You vary the share of Se replaced by S for BiSbTeSe2 (single layer) until its lattice parameter a comes to 4.153 Å within 0.004 Å. The calculations run in the unnamed plane-wave code with r2SCAN. Only the settings 0, 12.5, 50, 75 and 100 % are available for runs.

The search begins at 100 %, which gives 4.097 Å.

The first value is too low, and the setting behind it already lies at the edge of the range. The remaining candidates all lie on one side, and 50 % comes next. It yields 4.150 Å.

That meets the target within the tolerance. The search ends here, after two runs.